**Data on crystals that contain oxygen: selection by effective electron mass**

Sought: a crystal among 12 crystals that contain oxygen whose effective electron mass is 0.45 mₑ, within 0.02 mₑ. The effective electron mass is obtained with PBEsol in the unnamed code, for one candidate at a time. The minimum direct gap of each candidate, known from earlier calculations, is listed in the following table.

```json
[
  {"candidate": "BaHfTi2O7 (Imma)", "minimum direct gap (eV)": 2.59},
  {"candidate": "YMg2TaO6 (P4/mmm)", "minimum direct gap (eV)": 0.53},
  {"candidate": "ScAlIn2O6 (P-6m2)", "minimum direct gap (eV)": 2.45},
  {"candidate": "Ba2ZrTiO6 (Pmm2)", "minimum direct gap (eV)": 2.72},
  {"candidate": "SiO2 (P4_12_12)", "minimum direct gap (eV)": 5.57},
  {"candidate": "CaIn2O4 (spinel)", "minimum direct gap (eV)": 2.08},
  {"candidate": "In2Ge2O7 (C2/m)", "minimum direct gap (eV)": 1.99},
  {"candidate": "K3NaSe2O8 (P-3m1)", "minimum direct gap (eV)": 3.82},
  {"candidate": "Ba8As4H2O (I4/mmm)", "minimum direct gap (eV)": 0.56},
  {"candidate": "Si2N2O (Cmc2_1)", "minimum direct gap (eV)": 4.94},
  {"candidate": "CsCuH2O2 (C2)", "minimum direct gap (eV)": 2.47},
  {"candidate": "SnSiO4 (P-3m1)", "minimum direct gap (eV)": 1.86}
]
```

A trend known from earlier results for crystals that contain oxygen was used: a larger minimum direct gap mostly goes with a larger effective electron mass.

The search begins with Ba2ZrTiO6, which gives 0.76 mₑ. The last value lies above the target. Moving to a smaller minimum direct gap, Ba8As4H2O (0.56 eV) is calculated, and 0.21 mₑ is obtained. A straight line through the last two results puts the target at a minimum direct gap of about 1.50 eV. Of the remaining candidates, SnSiO4 comes closest (1.86 eV), and it gives 0.45 mₑ. The target of 0.45 mₑ is matched within the tolerance by this crystal, and the search was closed after three runs.